At which strain along [010] under uniaxial stress does the density of WMo (Imma) reach 14.708 g/cm³, within 0.010 g/cm³? We answer this with EAM calculations in LAMMPS. Calculations are available only at -2.4, -1.2, 0, +1.2 and +2.4 %.

We begin at 0 % and obtain 14.632 g/cm³.

With the value too low, the next step follows from physics: stretching a crystal usually lowers its density. Hence −2.4 %, giving 14.768 g/cm³.

Linear estimation puts the target at about −1.3 %. The nearest setting available is −1.2 %, giving 14.702 g/cm³.

This satisfies the tolerance, and the search is complete after three runs.